# Finding the biaxial strain in the (11-20) plane that gives BP (wurtzite) a target mean nearest-neighbour distance

This work finds, by PBEsol calculations with ABINIT, the biaxial strain in the (11-20) plane for which the mean nearest-neighbour distance of BP (wurtzite) equals 1.9593 Å to within 0.0008 Å. Runs are available at 0, +0.8, +1.6 and +2.4 % and at no intermediate values.

Initially, at 0 %, the value is 1.9542 Å. Physical reasoning sets the next step: stretching a crystal usually moves its atoms apart. As the value is too low, the search continues at +1.6 % and obtains 1.9648 Å. Next comes +0.8 %, the setting closest to the linear estimate of about +0.77 %. It gives 1.9595 Å. The result agrees with the target of 1.9593 Å within the tolerance, and the search is complete.